For WSi2 (I4/mmm), I want the biaxial strain in the (100) plane that puts the volume per atom at 13.484 Å³, within 0.020 Å³. The runs use revPBE in SIESTA 5.4.2. Runs were possible only at -1.5, -1, -0.5 and 0 %, so the answer is limited to these settings.

At 0 %, the first result is 13.790 Å³. The value so far is too high. Since stretching a crystal usually gives it more volume, I moved to -0.5 %, which gave 13.688 Å³. A straight line through the last two runs reaches the target at about -1.50 %. The nearest available setting is -1.5 %, which gives 13.484 Å³. This is within the tolerance, so I stopped after three runs.